Among 12 crystals of space group R-3, one with a band gap of 6.60 eV is sought. The tolerance is 0.30 eV. Calculations run one by one with VASP 6.6.1 and mBJ. The crystal structures had been relaxed beforehand with PBEsol.

The candidates and their known mean atomic masses are listed below.

| candidate | mean atomic mass (u) |
|---|---|
| AgSbS2 | 73.4 |
| TiNiO3 | 30.9 |
| Li8HfO6 | 22.0 |
| ScAlBi2O6 | 58.6 |
| MgCdC2O6 | 25.7 |
| MgSiSe3 | 57.9 |
| LiTaO3 | 47.2 |
| HfCu2WO6 | 58.5 |
| YCu3Te3 | 94.6 |
| LiAsF6 | 24.5 |
| ZnSnO3 | 46.4 |
| LiBiO3 | 52.8 |

The choice of candidate follows a rule for crystals of space group R-3. In earlier results, a higher mean atomic mass mostly came with a smaller band gap. First, HfCu2WO6 is calculated. It gives 0.58 eV. The value is too low. The search moves to a lower mean atomic mass. For Li8HfO6, with 22.0 u, the result is 7.20 eV. If the last two results are joined by a straight line, the target corresponds to a mean atomic mass of roughly 25.3 u. Among those not yet calculated, MgCdC2O6 (25.7 u) is nearest, and the result is 6.46 eV. This crystal meets the target of 6.60 eV. The search ends here.